The pressure required for Pd2TeSe (P-6m2) to have a lattice parameter a of 4.274 Å, within a tolerance of 0.002 Å, is found through a series of PET-MAD-S 1.6 calculations in UPET 0.3.1. Calculations are available only at the settings 0, 1, 2 and 3 GPa.

Starting at 3 GPa, the calculation returns 4.234 Å. The value obtained so far is too low. Since pressure usually shortens the lattice parameters, the next run uses 2 GPa, which gives 4.246 Å. By a linear estimate through the last two points, the target lies at about −0.3 GPa. The next run therefore uses 0 GPa and gives 4.273 Å. This satisfies the tolerance, which concludes the search.